To establish the pressure that gives LaNb2AgO7 (I-4m2) a minimum direct gap of 0.510 eV (tolerance 0.030 eV), a series of PBEsol calculations was performed with VASP. Runs are available at 0, 2.5, 5, 7.5 and 10 GPa and at no other settings.

At 0 GPa, the initial run gave a value of 0.832 eV. An extreme setting was used for the first run, and its value exceeded the target. The remaining candidates therefore all lay to one side of it. Moving to 5 GPa gave 0.489 eV. This meets the target: at 5 GPa, the value is 0.489 eV, reached after two runs. Interpolating between the runs, exactly 0.510 eV would be reached at about 4.69 GPa.